**Finding the share of Rb replaced by W at which Rb (bcc) reaches the wanted mean nearest-neighbour distance**

We look for the share of Rb replaced by W at which Rb (bcc) has a mean nearest-neighbour distance of 3.7633 Å, within 0.1000 Å. All runs use PBEsol in VASP 6.6.1. At present, runs can be done only at 0, 25, 50, 75 and 100 %.

The first result, at 50 %, is 3.1420 Å.

The value is too low, but a single run cannot tell which way to move. At 25 % we get 3.7528 Å. The result meets the target of 3.7633 Å within tolerance, and the search is complete.